Which pressure gives Zr4HfO10 (Immm) a density of 7.28 g/cm³? A result within 0.02 g/cm³ counts as a hit. Runs are made with PBEsol in the unnamed plane-wave code. Only a fixed set of settings is available. These are 0, 3, 6 and 12 GPa.

At 0 GPa, the first run gives 7.21 g/cm³.

The result so far is too low. We know that pressure raises the density. So the next run uses 3 GPa. It gives 7.29 g/cm³.

This value is close enough to the target. No further runs are needed.